**Volume per atom across crystals that contain selenium: finding a match to the target**

The question is which of 10 crystals that contain selenium has a volume per atom of 22.2 Å³, within 0.3 Å³. The volume per atom is calculated for one candidate at a time with PBEsol+U in VASP.

For all candidates the mean atomic mass is known in advance, as shown in the following table.

| candidate | mean atomic mass (u) |
|---|---|
| Cd2SeS (P3m1) | 84 |
| MgCr4CdSe8 (F-43m) | 70 |
| Cd3SnSe2S2 (P3m1) | 85 |
| Zn2SeS (P3m1) | 60 |
| NdCu2BiSe2O2 (P4mm) | 84 |
| ZnAl2Se4 (I-42m) | 62 |
| MnSe (rock salt) | 67 |
| GaCuSeS (Cc) | 61 |
| Zn2TeSe (P3m1) | 84 |
| ZnCdSeS (R3m) | 72 |

In earlier results for crystals that contain selenium, those with a higher mean atomic mass have mostly had a larger volume per atom as well, and this guides the choice here. GaCuSeS was calculated first and gives a volume per atom of 19.8 Å³. The result is too low, so a crystal whose mean atomic mass is higher comes next. That is MnSe (67 u), which gives 20.0 Å³. The value falls short, so the next choice is ZnCdSeS, whose mean atomic mass of 72 u is higher. Its result is 23.1 Å³. From a straight line through the last two points, the target should lie at a mean atomic mass of around 71 u. MgCr4CdSe8, at 70 u, is the closest of those left and gives 22.3 Å³. That matches the target of 22.2 Å³, and the search ends after four runs.